Here is how I searched 14 crystals that contain germanium for an effective hole mass of 1.131 mₑ, within 0.080 mₑ. The runs used PBE in VASP, one candidate at a time. Below is what earlier calculations give for the band gap of each candidate.

```json
[
  {"candidate": "MgZnGe2O4", "structure": "Pm", "band gap (eV)": 2.17},
  {"candidate": "Zr3GeO8", "structure": "P-4m2", "band gap (eV)": 1.00},
  {"candidate": "Si2GePbN4O2", "structure": "P1", "band gap (eV)": 1.57},
  {"candidate": "La3Ge2N3O4", "structure": "I-4m2", "band gap (eV)": 0.34},
  {"candidate": "Mg2GeSnO4", "structure": "Pm", "band gap (eV)": 1.71},
  {"candidate": "SiGeO4", "structure": "Pmmm", "band gap (eV)": 2.60},
  {"candidate": "Ge3Sn3N8", "structure": "C2", "band gap (eV)": 0.37},
  {"candidate": "Cs2GePbI6", "structure": "P4/mmm", "band gap (eV)": 0.86},
  {"candidate": "Li4TaNb3Ge4O20", "structure": "Pm", "band gap (eV)": 3.50},
  {"candidate": "CsGeI2Br", "structure": "C2", "band gap (eV)": 1.50},
  {"candidate": "Mg2Ge2As3P", "structure": "C2", "band gap (eV)": 0.78},
  {"candidate": "HfGeO4", "structure": "I4_1md", "band gap (eV)": 1.78},
  {"candidate": "TiGeO4", "structure": "Pmmm", "band gap (eV)": 1.30},
  {"candidate": "Mg6ZnGeSe8", "structure": "C2/m", "band gap (eV)": 0.64}
]
```

I chose by band gap. In earlier results for crystals that contain germanium, crystals with a larger band gap mostly have a larger effective hole mass.

1. First up was Si2GePbN4O2. The result was 2.251 mₑ.
2. The result was above the target. So I went to a smaller band gap and chose La3Ge2N3O4 (0.34 eV). That gave 1.105 mₑ.

That matches 1.131 mₑ within the tolerance. This is the one. It took two runs.